The task is to find which of 8 crystals that contain hafnium has a band gap of 4.009 eV, within 0.200 eV. The band gap is calculated for one candidate at a time with r2SCAN in VASP. All structures were first relaxed with PBE and then used as they were. Each candidate's mean atomic mass is known in advance. The values are:

```
candidate,structure,mean atomic mass (u)
ZrHfS3O,Amm2,63.65
Hf2AlCuO6,R3,54.35
Hf2AlNi2,P4/mbm,100.27
Hf5Al2C3,R-3m,98.24
Sc2Hf2InN5,R-3m,63.17
ZrHf6TiN8,Cm,82.63
SrHfO3,Imma,62.82
HfTaCN,R3m,96.36
```

Among crystals that contain hafnium, a higher mean atomic mass has mostly gone with a smaller band gap in earlier results, and the search uses this to choose the next candidate.

First up is ZrHfS3O, with a result of 0.000 eV.

That is too low, so the next candidate has a lower mean atomic mass: SrHfO3, with 62.82 u. It gives 4.534 eV.

That is too high, so the next candidate has a higher mean atomic mass: Sc2Hf2InN5, with 63.17 u. It gives 0.478 eV.

The search ends here without a match. Judging from the results so far and the rule that guided the search, the crystal we want should have a mean atomic mass between 62.82 u and 63.17 u, but none of the untried candidates falls in that range. The closest result was that of SrHfO3, at 4.534 eV.